Which of 12 crystals that contain silicon has a density of 5.59 g/cm³, within 0.30 g/cm³? Calculations with PBEsol in VASP 6.6.1 answer this, one candidate at a time.

The mean atomic mass is already known for every candidate and is listed in the table below.

\begin{tabular}{lrr}
\hline
candidate & structure & mean atomic mass (u) \\
\hline
CoPtRu2Si8 & R3m & 56.74 \\
SiGe5N8 & F-43m & 35.95 \\
Si4Ge2PbC3 & P3m1 & 50.08 \\
BaCaSi4 & C222\_1 & 48.29 \\
Ti2Ta2Si3Ge & Pm & 76.81 \\
Hf3W3Si2C4 & P3m1 & 99.27 \\
HfTiSiSnO8 & I-4m2 & 41.76 \\
Mg3ZnSi2O8 & P-3m1 & 23.03 \\
Hf5AlSiC3 & R3m & 98.36 \\
NiPdIr2Si4 & Pm & 82.74 \\
Ti3TaSi4Ge4 & C2 & 60.62 \\
SiSn & NiAs type & 73.40 \\
\hline
\end{tabular}

Previous calculations on crystals that contain silicon indicate that the density is mostly higher where the mean atomic mass is higher. This relation, limited to crystals that contain silicon, is used to choose the next candidate.

1. The first candidate is CoPtRu2Si8, whose density comes out as 6.53 g/cm³.
2. As the last result is too high, we move to Si4Ge2PbC3, whose mean atomic mass is lower at 50.08 u, and obtain 5.57 g/cm³.

That agrees with 5.59 g/cm³ within the tolerance, so this crystal is the one we were looking for.